### A target Fermi velocity among crystals that contain indium

Among 11 crystals that contain indium, one with a Fermi velocity of 12.91 ×10⁵ m/s is sought, within 0.40 ×10⁵ m/s. The candidates are calculated one by one with LDA in VASP.

The table below lists the mean nearest-neighbour distance of each candidate. These values come from earlier calculations.

```
candidate	structure	mean nearest-neighbour distance (Å)
InCu2Ag	F-43m	2.670
InNi2Cu	P4/mmm	2.569
In2CoNi	P4/mmm	2.645
InCoCuPd	F-43m	2.596
In3Au	Pmm2	3.089
ZnInGe	half-Heusler	2.750
LaInCu2	Heusler	2.903
InBSbAs	R3m	2.275
InCoNiCu	F-43m	2.523
In2Pt	antifluorite	2.737
InNi3	Pmmm	2.453
```

The choice of candidate relies on earlier results for crystals that contain indium. In those results, the Fermi velocity is mostly higher where the mean nearest-neighbour distance is larger. The first crystal tried is In2CoNi, with a Fermi velocity of 4.12 ×10⁵ m/s. The result is below the target. The next candidate should have a larger mean nearest-neighbour distance. That is In3Au, at 3.089 Å, which gives 12.52 ×10⁵ m/s. This crystal meets the target. No further candidates were checked.